# Which of the crystals that contain lithium has the wanted band gap

Task: among 9 crystals that contain lithium, identify one whose band gap is 1.42 eV to within 0.10 eV. The band gap is obtained with PBE calculations in VASP, one crystal at a time.

From earlier calculations, the mean nearest-neighbour distances of the candidates are as follows.

```
candidate              mean nearest-neighbour distance (Å)
Li3AsO4 (Pmn2_1)                                    1.8175
NaLiGa2Te4 (I-4)                                    2.7323
Na3LiTa2Nb2O12 (Cm)                                 1.9519
LiIn2Ru (Heusler)                                   2.8242
CaLiAlAu (F-43m)                                    2.9080
Li2Al4NiPt (R-3m)                                   2.5512
LiCuH2 (I-42d)                                      1.7325
LiZnAs (half-Heusler)                               2.5860
Li3BiO4 (Pmn2_1)                                    1.9867
```

In earlier results for crystals that contain lithium, the mean nearest-neighbour distance and band gap mostly move in opposite directions, a larger mean nearest-neighbour distance going with a smaller band gap. This shapes the choice.

Starting with CaLiAlAu, the calculated band gap is 0.00 eV. Below target, so the next candidate has a smaller mean nearest-neighbour distance. This is Li2Al4NiPt, at 2.5512 Å, giving 0.00 eV. Too low, so Na3LiTa2Nb2O12 is tried next, with its smaller mean nearest-neighbour distance of 1.9519 Å. Result: 3.64 eV. Too high, so Li3BiO4 is tried next, with its larger mean nearest-neighbour distance of 1.9867 Å. Result: 1.36 eV. This crystal therefore meets the requirement, which ends the search.